For Al2PN (P3m1), the minimum direct gap is to be brought to 1.152 eV, within 0.080 eV, by choice of thickness of a film with (11-20) faces. Each run is a calculation with LDA in CP2K 2026.2. Only the following settings are available for calculation: 3.5, 5.2, 7 and 8.7 Å.

The search begins at 3.5 Å, where the value is 2.694 eV. The first run lies at a limit of the range, and its result is too high. Only one direction is left. The run at 5.2 Å gives 1.607 eV. The value moved toward the target but did not reach it. Going further, to 7 Å, gives 1.570 eV. Not yet far enough. Continuing to 8.7 Å yields 1.134 eV. The result lies within the tolerance, and the search stops here, after four runs.